### Which strain along [1-100] under uniaxial stress gives Al2CS (R3m) the wanted uniaxial stress

The aim is the strain along [1-100] under uniaxial stress at which the uniaxial stress of Al2CS (R3m) comes to 1.069 GPa, within 0.200 GPa. The runs use PBEsol in the unnamed plane-wave code. Calculations are available only at -1, -0.5, +0.5 and +1 %.

Run one, at -1 %: -1.891 GPa.

So far the result is too low. Because more stretching needs more tensile stress, the search moves to +0.5 %. The result there is 0.946 GPa.

That result meets the target of 1.069 GPa within the tolerance. The search stops after two runs.